Here the search runs over 10 crystals that contain lithium. The aim is a mean nearest-neighbour distance of 1.959 Å, within 0.020 Å, and each candidate is calculated separately with SevenNet-0+D3(BJ) in SevenNet 0.13.0.

What we know in advance is the mean atomic mass of each candidate, shown in the table below.

```
candidate,structure,mean atomic mass (u)
LiAlF4,Cmmm,18.3
LiBS2,I-42d,20.5
LiNbS3,R3c,39.2
BaLiH3,cubic perovskite,29.5
Li8GeO6,R-3,14.9
LiNO3,R-3c,13.8
LiLa4CuO8,Cmmm,53.9
LiGaO2,P4_12_12,27.2
CsLiBi2O6,R32,65.4
LiAlO2,P4_12_12,16.5
```

For crystals that contain lithium, previous results indicate that the mean atomic mass and the mean nearest-neighbour distance tend to rise together, those with a higher mean atomic mass mostly having a larger mean nearest-neighbour distance. We use this to pick candidates.

We begin with LiAlO2 and obtain 1.807 Å.

To bring the value up, we move to a higher mean atomic mass and take LiGaO2, at 27.2 u. The calculation gives 1.870 Å.

A straight line through the last two points meets the target at a mean atomic mass of about 42.3 u. The nearest candidate left, LiNbS3 with 39.2 u, gives 2.343 Å.

The two latest results, taken on a straight line, point to a mean atomic mass of roughly 29.5 u. We choose BaLiH3, whose mean atomic mass of 29.5 u is the nearest remaining, and obtain 2.137 Å.

After four runs, the search stops here with nothing found. Read together with the rule that guided the choice of candidates, the results place the mean atomic mass of the wanted crystal between 27.2 u and 29.5 u. No candidate that remains untried has a mean atomic mass in that interval, and the nearest value obtained was 1.870 Å, for LiGaO2.